At what strain along [001] under uniaxial stress does the mean nearest-neighbour distance of TaP (I4_1md) reach 2.5124 Å within 0.0010 Å? Runs with r2SCAN in the unnamed code settle this. Calculations are available only at -2, -1, 0, +1 and +2 %, so the answer must be chosen from these settings.

Starting at 0 % gives 2.5256 Å.

It is known that stretching a crystal usually moves its atoms apart. The present value is too high, so the search moves to -2 % and obtains 2.5124 Å. The target of 2.5124 Å is thereby reached within the tolerance, after two runs in total.